The question is this. At which pressure does the lattice parameter a of ZrHf3O8 (Cmmm) reach 7.153 Å, within 0.003 Å? Calculations with MACE-MPA-0 in MACE will answer it. The choice of setting is limited. A run can be made at 0, 2.5, 5 and 7.5 GPa only.

We begin at 0 GPa. The result is 7.199 Å.

The current value is too high. We recall that pressure usually shortens the lattice parameters. This points to 2.5 GPa as the next setting, and the calculation gives 7.175 Å.

Drawing a straight line through the last two points, we expect the target near 4.8 GPa. The run at 5 GPa, the nearest setting, gives 7.152 Å.

That value falls within the tolerance, and the search stops here.